# Adjustment of the change in volume per atom of KNaZn2F6 (Fm-3m) by variation of the pressure

For KNaZn2F6 (Fm-3m), the pressure is to be found at which the change in volume per atom comes to −11.8 %, with a tolerance of 0.4 %. The runs are done with PBE in GPAW. Runs may be carried out at 3, 6, 9 and 12 GPa, and at no other settings.

A starting run at 6 GPa yields −6.7 %. This lies above the target. To see which way to go, a second run is made at 12 GPa, which gives −11.6 %. The result lies close enough to the target, and no further runs are needed. In total, two runs were made.